# Screening of crystals that contain tin for a specified minimum optical phonon frequency

The task is to find which of 8 crystals that contain tin has a minimum optical phonon frequency of 73 cm⁻¹, to within 2 cm⁻¹. The minimum optical phonon frequency is calculated for one candidate at a time with PET-MAD-S 1.6 in UPET 0.3.1. The volume per atom of each candidate is known from earlier calculations and is listed below.

\begin{tabular}{lrr}
\hline
candidate & structure & volume per atom (Å³) \\
\hline
GeSn3C2 & Imm2 & 21.52 \\
InAg2Sn & Cmmm & 20.94 \\
Si12GeSn & R3m & 21.25 \\
InCuAgSn & Pm & 20.19 \\
CdAg2Sn & Heusler & 20.14 \\
Cu2AgSn & F-43m & 15.82 \\
Si3GeSnC3 & Cm & 13.82 \\
CuAu3Sn4 & C2/m & 21.90 \\
\hline
\end{tabular}

The selection draws on earlier results for crystals that contain tin, in which a larger volume per atom has mostly been accompanied by a lower minimum optical phonon frequency.

First candidate: Si3GeSnC3, giving a minimum optical phonon frequency of 164 cm⁻¹.

Since the value is too high, the search moves to a larger volume per atom and takes GeSn3C2 (21.52 Å³), which yields 46 cm⁻¹.

From the last two results, a linear estimate puts the target at a volume per atom of roughly 19.76 Å³. Among those left, CdAg2Sn is nearest with 20.14 Å³. It yielded 62 cm⁻¹.

Next comes Cu2AgSn, chosen for its smaller volume per atom of 15.82 Å³ because the last result was too low, and it yields 83 cm⁻¹.

Search closed after four runs. On the results to date and the rule used to guide the search, the required crystal should have a volume per atom between 15.82 Å³ and 20.14 Å³. None of the candidates not yet tried falls within that range. The nearest result was that of Cu2AgSn, at 83 cm⁻¹.